Search over biaxial strain in the (0001) plane for a target density in GeSn (R3m)

Calculations with MACE-MPA-0 in MACE serve to locate the biaxial strain in the (0001) plane at which GeSn (R3m) reaches a density of 5.492 g/cm³, within 0.010 g/cm³. Runs are possible at -1.6, -0.8, 0, +0.8 and +1.6 % only, so the answer has to be one of these settings.

At +1.6 %, the first run yields 5.332 g/cm³. With the value too low, the choice of the next setting follows from the fact that stretching a crystal usually lowers its density. It is +0.8 %, with a result of 5.385 g/cm³.

Drawing a straight line through the last two results puts the target at about -0.82 %. Of the available settings, -0.8 % is nearest, and it gives 5.494 g/cm³. That result lies close enough to 5.492 g/cm³, so no further run is needed.